# Adjusting pressure to reach a target mean nearest-neighbour distance in Ta3W2C5 (R-3m)

A series of r2SCAN calculations in VASP 6.6.1 was undertaken to establish the pressure at which the mean nearest-neighbour distance of Ta3W2C5 (R-3m) lies within 0.0006 Å of 2.1909 Å. It should be noted that results can be obtained only at 0, 2, 4 and 6 GPa.

The initial run was made at 0 GPa and produced 2.2023 Å. It is established that pressure usually brings the atoms closer together. Given that the value so far is too high, the next setting to examine is 2 GPa, and its result is 2.1984 Å. On a straight-line estimate through the last two results, the target lies at about 5.8 GPa. The next run was therefore made at 6 GPa, the nearest possible setting, and gave 2.1908 Å. The result is within the tolerance, so no further runs are required.